Finding the biaxial strain in the (0001) plane at which GaCuO2 (P6_3/mmc) reaches a target minimum direct gap

We look for the biaxial strain in the (0001) plane at which GaCuO2 (P6_3/mmc) has a minimum direct gap of 3.425 eV. A difference of 0.020 eV is allowed. The runs use HSEsol in VASP 6.6.1. The atomic positions and cells had been relaxed with PBE before these runs. Only a fixed set of settings can be used. These are -1.5, 0, +1.5 and +3 %.

At 0 %, the first run gives 3.461 eV. This is too high. One run does not show which way to go, so we try +1.5 %. It gives 3.362 eV. There is no setting between 0 % and +1.5 %. The target, 3.425 eV, falls between their results, but neither is close enough. The best we can do is 0 %, which gives 3.461 eV. If the value changed linearly between the two, it would reach the target at about +0.5 %.